Setting the minimum direct gap of In2Ag4BrCl5 (P3m1) through the choice of biaxial strain in the (10-10) plane

Calculations with PBE in CP2K 2026.2 determine at which biaxial strain in the (10-10) plane the minimum direct gap of In2Ag4BrCl5 (P3m1) reaches 1.328 eV within 0.006 eV. Computations were restricted to -1, 0, +1 and +2 %.

Starting at 0 %, the result is 1.441 eV. This is too high, and one run does not show which way to go, so a second run is made at -1 %. It gives 1.456 eV. Reversing direction, the run at +1 % gives 1.387 eV, as the last step had moved away from the target. From a straight line through the last two results, the target lies at about +2.7 %. We run at +2 %, the nearest setting available, and obtain 1.330 eV. This is within tolerance of the target, and the search ends.